Screening sheets that contain aluminium by band gap

We search 15 sheets that contain aluminium for a band gap of 2.95 eV within 0.10 eV, computing one candidate at a time with PBEsol in GPAW 26.7.0. For each candidate we already know the mean nearest-neighbour distance from previous calculations, as the table shows.

```
candidate,mean nearest-neighbour distance (Å)
AlGa2In3S6,2.415
AlGaTe2,2.570
Al3BN4,1.621
Al3GaTe2Se2,2.532
Al3P2N,1.962
Al4In2TeSe3S2,2.431
AlBP2,1.964
VAlSe4,2.477
AlN,1.804
AlBSb2,2.247
AlBAs2,2.056
Al2PN,1.925
AlGa3In2Se4S2,2.429
Al2GaIn3Te3Se3,2.610
TaAlTe2Se2,2.610
```

For sheets that contain aluminium, previous calculations show that mean nearest-neighbour distance and band gap mostly move in opposite directions. A larger mean nearest-neighbour distance thus points to a smaller band gap, and we choose accordingly.

Al3GaTe2Se2 comes first, with a band gap of 1.53 eV. The value is too low. Next is AlBAs2, whose mean nearest-neighbour distance of 2.056 Å is smaller, and the result is 1.43 eV. The result for AlBAs2 moves away from the target, against the rule of thumb, so the mean nearest-neighbour distance is not all that counts. The search continues. Since the value falls short of the target, Al3BN4 comes next, with a smaller mean nearest-neighbour distance of 1.621 Å. It gives 2.98 eV. Al3BN4 yields 2.98 eV and meets the target. This takes three runs in total.